# Pressure and the density of BN (P6_3/mmc)

The pressure is sought at which the density of BN (P6_3/mmc) comes to 2.47 g/cm³, to within 0.01 g/cm³. Runs use PBE+D3(BJ) with the unnamed plane-wave code. The entries for this crystal cover 0, 0.3, 3 and 5 GPa and no other settings.

A first calculation at 0 GPa yields 2.29 g/cm³. The last result is too low. As pressure raises the density, the next candidate is 3 GPa, whose run gives 2.47 g/cm³. The result meets the target of 2.47 g/cm³ within the tolerance. The search is complete.